This part of the data set asks which of 14 crystals of three elements has a density of 4.37 g/cm³, within 0.20 g/cm³. The density is calculated for one candidate at a time with PBEsol in the unnamed plane-wave code.

The following table shows the mean atomic mass of all candidates, known in advance.

```
candidate     structure  mean atomic mass (u)
MgZn7O8            P3m1                    38
TiZnO3              R3c                    32
PbBrF        PbFCl type                   102
ZrSiO            P4/nmm                    45
SrHfO3           I4/mcm                    63
CrAgSe2             R3m                    79
Ti3AlN            Pm-3m                    37
Al3Ga5As8           R3m                    64
Al2GaN3              Cm                    28
Mg2FeH6           Fm-3m                    12
KMgF3              Cmmm                    24
Ti2GaC         P6_3/mmc                    44
CuCrO2     chalcopyrite                    37
YOF              P4/nmm                    41
```

Within crystals of three elements, previous results show a link between the two properties: a higher mean atomic mass mostly means a higher density. The next candidate is chosen with this in mind.

For the first candidate, KMgF3, the calculation gives 3.14 g/cm³.

The last result is too low, so a crystal with a higher mean atomic mass is next: Ti2GaC, whose mean atomic mass is 44 u. It gives 5.52 g/cm³.

By a linear estimate from the last two results, the target corresponds to a mean atomic mass near 34 u. The closest remaining candidate is TiZnO3 (32 u), which yields 5.26 g/cm³.

The last result is too high, so a crystal with a lower mean atomic mass is next: Al2GaN3, whose mean atomic mass is 28 u. It gives 4.26 g/cm³.

The search stops here, since this crystal is the one that was looked for.